**Selection of crystals of space group Cmcm by band gap**

This memo describes a search among 14 crystals of space group Cmcm for one with a band gap of 2.845 eV, within 0.200 eV. Candidates are calculated one by one with optB88-vdW in SIESTA.

Values of the mean nearest-neighbour distance from earlier calculations are available for all candidates and are tabulated below.

| candidate | mean nearest-neighbour distance (Å) |
|---|---|
| MgHgHF3 | 1.85 |
| CaIrO3 | 2.09 |
| CaSO4 | 1.65 |
| Zr3N2O3 | 2.12 |
| InSb | 3.02 |
| K2CuAs | 2.87 |
| MgGeO3 | 1.97 |
| Na2AuAs | 2.76 |
| SnS | 2.65 |
| MgZnHF3 | 1.86 |
| BaZnSO | 2.31 |
| SrZnSO | 2.26 |
| MgCdHF3 | 1.91 |
| PbSe | 2.89 |

Within crystals of space group Cmcm, earlier results show a smaller band gap for most of those with a larger mean nearest-neighbour distance. This serves as a guide in choosing among the candidates.

For BaZnSO, the first candidate, the calculated band gap is 2.301 eV. The result lies below the target, so Zr3N2O3 is taken next because of its smaller mean nearest-neighbour distance of 2.12 Å. It gives 2.744 eV. This crystal matches the target of 2.845 eV within the tolerance. The search ends after two runs.